**A search among crystals of space group Amm2 for a prescribed mean nearest-neighbour distance**

The question addressed here is which of 13 crystals of space group Amm2 has a mean nearest-neighbour distance of 2.583 Å, within 0.030 Å. The mean nearest-neighbour distance is calculated with PET-OMat-S in UPET 0.3.1, one candidate at a time.

For all candidates, the mean atomic mass is available beforehand. The values are as follows.

| candidate | mean atomic mass (u) |
|---|---|
| GaIn3AsN3 | 66.39 |
| ZrTiNiSi3 | 47.01 |
| TaVFe2O8 | 39.30 |
| La2Ga4NiPd | 90.23 |
| PtIr3Ru2Si3 | 117.57 |
| Cd4TeSe3 | 101.77 |
| Hf3GeO8 | 61.34 |
| Ta2CS | 101.49 |
| NbWSi2Ge2 | 79.70 |
| Zr2HfAl3Ni3 | 68.66 |
| Ag2PtI3Br | 124.49 |
| TaCo4Ir2W | 123.12 |
| YCoC2 | 42.97 |

Earlier results for crystals of space group Amm2 show that those with a higher mean atomic mass mostly have a larger mean nearest-neighbour distance. This guides the choice of candidates. The search begins with ZrTiNiSi3, which gives 2.551 Å. This is too low, so a crystal with a higher mean atomic mass is taken next: Hf3GeO8, whose mean atomic mass is 61.34 u. It gives 1.959 Å. The value obtained for Hf3GeO8 departs from the target rather than approaching it. This shows that the mean atomic mass is not the only relevant factor, and further candidates are considered. With the value too low, PtIr3Ru2Si3 is chosen next for its higher mean atomic mass of 117.57 u. Its result is 2.389 Å. Since the value is too low, a candidate with a higher mean atomic mass follows, namely Ag2PtI3Br with 124.49 u. The calculation gives 2.655 Å. A straight line through the last two results puts the target at a mean atomic mass of about 122.62 u. Of the remaining candidates, TaCo4Ir2W comes nearest (123.12 u), and it gives 2.579 Å. The result matches the target of 2.583 Å, so this is the crystal that was looked for.